**Adjustment of share of B replaced by Al to set the Young's modulus of BN (zinc blende)**

Target: a Young's modulus of 397 GPa for BN (zinc blende), to within 5 GPa. Variable: share of B replaced by Al. Calculations: PET-OMAD-S, UPET. Calculations are available only at 0, 25, 50, 75 and 100 %.

Run 1: 25 %, result 547 GPa. This is too high. The direction of the dependence is not yet known, so a second run is made at 0 %. It gives 773 GPa. A straight line through the last two runs reaches the target at about 42 %. The nearest available setting is 50 %, which gives 410 GPa. A further step in the same direction, to 100 %, gives 287 GPa. Since the results at 50 % and 100 % bracket the target, 75 % is tried next and gives 386 GPa. Neither 50 % nor 75 % gives a result within the tolerance, although the target 397 GPa lies between their results and no setting lies between them. The better of the two is 75 %, at 386 GPa. The linear estimate for the target is about 64 %.